Finding a crystal among crystals of space group Pmmm that has the wanted maximum zone-centre phonon frequency without LO shift

The aim is to find, among 13 crystals of space group Pmmm, one with a maximum zone-centre phonon frequency without LO shift of 255.32 cm⁻¹, within 10.00 cm⁻¹. We calculate the maximum zone-centre phonon frequency without LO shift for one candidate at a time with MACE-MPA-0 in MACE 0.3.16.

From earlier calculations, the candidates have the following values of mean nearest-neighbour distance:

```json
[
  {"candidate": "Al7Ag", "mean nearest-neighbour distance (Å)": 2.8378},
  {"candidate": "BaMgGa4", "mean nearest-neighbour distance (Å)": 2.7407},
  {"candidate": "HfTi2NbSi4", "mean nearest-neighbour distance (Å)": 2.5957},
  {"candidate": "CoNi2Pt", "mean nearest-neighbour distance (Å)": 2.5069},
  {"candidate": "Hf3NbN4", "mean nearest-neighbour distance (Å)": 2.2236},
  {"candidate": "AlFePdRh", "mean nearest-neighbour distance (Å)": 2.6225},
  {"candidate": "Ti3WSi2Ge2", "mean nearest-neighbour distance (Å)": 2.5871},
  {"candidate": "Fe3Ni5PdPt3", "mean nearest-neighbour distance (Å)": 2.5649},
  {"candidate": "Fe2Co3Pt3", "mean nearest-neighbour distance (Å)": 2.5997},
  {"candidate": "Ta3W5", "mean nearest-neighbour distance (Å)": 2.7769},
  {"candidate": "V4CN3", "mean nearest-neighbour distance (Å)": 2.0330},
  {"candidate": "CoNiSiGe", "mean nearest-neighbour distance (Å)": 2.4419},
  {"candidate": "CsNaCd8Sb6", "mean nearest-neighbour distance (Å)": 3.0602}
]
```

The choice is guided by earlier results for crystals of space group Pmmm, where the maximum zone-centre phonon frequency without LO shift is mostly lower when the mean nearest-neighbour distance is larger. We start with Fe3Ni5PdPt3, which gives 244.82 cm⁻¹. The result is below the target, so the next candidate should have a smaller mean nearest-neighbour distance. CoNi2Pt, with 2.5069 Å, comes out at 232.76 cm⁻¹. With CoNi2Pt, the result moved away from the target instead of toward it. The mean nearest-neighbour distance isn't all that counts, so we go on with the search. Since that is too low, we pick CoNiSiGe, whose mean nearest-neighbour distance is smaller at 2.4419 Å. Its result is 259.61 cm⁻¹. This crystal is the one we were after, and the search ends.